# Search over strain along [1-100] under uniaxial stress for a given uniaxial stress of Ti (P6/mmm)

The question addressed here is which strain along [1-100] under uniaxial stress gives Ti (P6/mmm) a uniaxial stress of −4.2 GPa, to within 0.4 GPa. Runs are carried out with r2SCAN in VASP 6.6.1. It should be borne in mind that the workflow permits runs at -2.4, -1.2, +1.2 and +2.4 % alone.

Starting at +1.2 % yields 2.1 GPa. It is known that more stretching needs more tensile stress. With the present value too high, the search therefore moves to −2.4 %, which returns −4.3 GPa. This is within tolerance of the target, so the search ends here.